Setting the uniaxial stress of Al3AsP2 (P3m1) by adjusting the strain along [0001] under uniaxial stress

The question here is at which strain along [0001] under uniaxial stress the uniaxial stress of Al3AsP2 (P3m1) reaches -1.511 GPa, to within 0.100 GPa. We answer it with PBE+D3(BJ) calculations in CP2K. Only the settings -1, -0.5, +0.5 and +1 % are available for runs.

A first calculation at -0.5 % yields -0.731 GPa.

The value so far is too high. Since more stretching needs more tensile stress, the next run moves to -1 %, which gives -1.463 GPa. This meets the target of -1.511 GPa within the tolerance, so no further runs are needed.